### Bromine-doped crystals with a prescribed substitution energy

Calculations with PBEsol in VASP 6.6.1, done one candidate at a time, are used to find which of 10 bromine-doped crystals has a substitution energy of -0.581 eV within 0.100 eV.

Below, the change in volume per atom of each candidate is given as found in earlier calculations.

```
candidate    crystal structure                      defect  change in volume (%)
Se                      P3_121  Br-doped, cell of 27 atoms                 1.982
Mg4Te2SeS                 Amm2  Br-doped, cell of 32 atoms                 2.713
Mg3Cu2As2Te             P4/mmm  Br-doped, cell of 32 atoms                -1.031
VZn2AsO7                    Cm  Br-doped, cell of 33 atoms                 4.417
Ta4SeS                    P4mm  Br-doped, cell of 24 atoms                14.271
MgZnCdO3                    Cm  Br-doped, cell of 24 atoms                 7.196
Zr2As3Se                  P4mm  Br-doped, cell of 24 atoms                 0.663
Sb2TeSeS                   P-1  Br-doped, cell of 30 atoms                 1.054
MgZnCdS3                  P3m1  Br-doped, cell of 24 atoms                 2.356
Mg2HgSeS2                 P3m1  Br-doped, cell of 24 atoms                 2.043
```

For bromine-doped crystals, earlier results show that the substitution energy is mostly higher where the change in volume per atom is larger. This rule guides which candidate comes next.

For Br-doped MgZnCdS3, the first candidate, the calculation gives 0.288 eV. Since the result exceeds the target, Br-doped Zr2As3Se follows, its change in volume per atom being smaller at 0.663 %. The result is 0.824 eV. With Br-doped Zr2As3Se, the result moves the wrong way, which shows that change in volume per atom alone does not decide the outcome. With the result too high, Br-doped Mg3Cu2As2Te is chosen for its smaller change in volume per atom of -1.031 %. It returns -0.589 eV. The answer is Br-doped Mg3Cu2As2Te, whose result of -0.589 eV meets the target after three runs.